## Matching a target band gap within crystals that contain oxygen

From 11 crystals that contain oxygen, find one with a band gap of 3.7 eV, to within 0.2 eV. Candidates are calculated singly with PBE+D3(BJ) in VASP 6.6.1. Each candidate's mean atomic mass is listed here:

```
candidate                  mean atomic mass (u)
H21ClO10 (P1)                                 7
LaRuAsO (P4/nmm)                             83
Al2O3 (Pmm2)                                 20
BaZrO3 (cubic perovskite)                    55
Sn3O4 (Pmmm)                                 60
Li2O (antifluorite)                          10
H18C8N4O5 (C2)                                7
H8SO6 (P1)                                    9
SiO2 (Fddd)                                  20
MgO (P6_3/mmc)                               20
Ta3Au2AsO13 (Cm)                             64
```

Among crystals that contain oxygen, a higher mean atomic mass has mostly gone with a smaller band gap in earlier results, so the search uses this as a guide.

Candidate one, Li2O, has a band gap of 5.1 eV.

The result lies above the target, so Al2O3, whose mean atomic mass is higher at 20 u, is tried. It gives 3.8 eV.

Match found. The search is complete after two runs.